Sought: a crystal among 11 crystals of space group C2/m with a formation energy of −1.610 eV/atom, to within 0.070 eV/atom. Calculations use r2SCAN in GPAW 26.7.0, one candidate after another.

Each candidate comes with a known mean atomic mass:

```
candidate    mean atomic mass (u)
Zr5HfN6                      59.9
Ti5C2N3                      30.5
Ti2Cr2C3                     33.7
TaNb3N4                      64.5
W6C5                        105.7
Ta6WGe7                     127.0
MgAlMo4                      72.5
Ge3PbO8                      46.1
Mg3Zn2Cd3S8                  49.8
Ge4Sn3Te7                   110.0
Pb8Se5S3                    134.3
```

Earlier results for crystals of space group C2/m link mean atomic mass and formation energy: where the mean atomic mass is higher, the formation energy is mostly higher. This rule guides the search.

Calculated first, TaNb3N4 gives a formation energy of −1.119 eV/atom. That lies above the target. Choosing a lower mean atomic mass leads to Ge3PbO8, at 46.1 u, which gives −1.545 eV/atom. Its result matches the target of −1.610 eV/atom within the tolerance, and the search stops after two runs.